# Crystals of space group Fm-3m with a target effective electron mass: a computational search

Among 9 crystals of space group Fm-3m, we seek one with an effective electron mass of 0.63 mₑ within 0.06 mₑ. The effective electron mass is calculated for one candidate at a time with TASK in GPAW 26.7.0. The crystal structures entering these calculations had been optimized with r2SCAN.

For each candidate, the band gap has been determined in earlier calculations. These values are collected below.

```
candidate,band gap (eV)
Cs2AgBiBr6,2.24
Cs2NaYCl6,6.72
Ba2ZrTiO6,3.25
Ba2HfTiO6,3.31
MgWPb2O6,3.31
Ba2TiPbO6,2.19
Ba2MgWO6,3.75
LiScAg2Cl6,3.76
Cs2NaYF6,10.22
```

Among crystals of space group Fm-3m, previous calculations indicate that a larger band gap generally accompanies a larger effective electron mass, and the selection is made accordingly.

The initial candidate, Cs2NaYCl6, returns an effective electron mass of 1.92 mₑ. This result is too high, so a crystal with a smaller band gap is chosen next: Ba2HfTiO6, with a band gap of 3.31 eV. It gives 0.79 mₑ. A straight line through the last two results places the target at a band gap of about 2.83 eV. Among the remaining candidates, Ba2ZrTiO6 (3.25 eV) comes closest and gives 0.73 mₑ. The value lies above the target. The next candidate, Cs2AgBiBr6, has a smaller band gap of 2.24 eV and gives 0.31 mₑ. Based on the results obtained so far and the rule guiding the search, the desired crystal would be expected to have a band gap between 2.24 eV and 3.25 eV. None of the remaining candidates falls within this interval, so the search concludes without a match after four runs. The closest result was that of Ba2ZrTiO6, at 0.73 mₑ.